Calculations with PET-MAD-S 1.6 in UPET are used to find the pressure at which SnO2 (rutile) has a density of 7.291 g/cm³, within 0.020 g/cm³. The set of permitted settings is limited to 0, 4, 8 and 12 GPa.

The first run, at 8 GPa, gives 7.162 g/cm³. 12 GPa is chosen next because the value is too low and pressure raises the density. The calculation returns 7.278 g/cm³. The result matches the target 7.291 g/cm³ within the tolerance, so no further runs are needed.